# The mean nearest-neighbour distance of BaZrN2 (P4/nmm) as a function of pressure

In this example, runs with BLYP in the unnamed code are made at different settings of pressure until the mean nearest-neighbour distance of BaZrN2 (P4/nmm) lies within 0.0050 Å of 2.2175 Å. Calculations are available only at the following settings: 0, 4, 8, 12 and 16 GPa.

The first run, at 0 GPa, gives 2.2745 Å. The value so far is too high. Since pressure usually brings the atoms closer together, the next setting is 8 GPa, which gives 2.2144 Å. The result lies within the tolerance of the target value, and the search stops after two runs.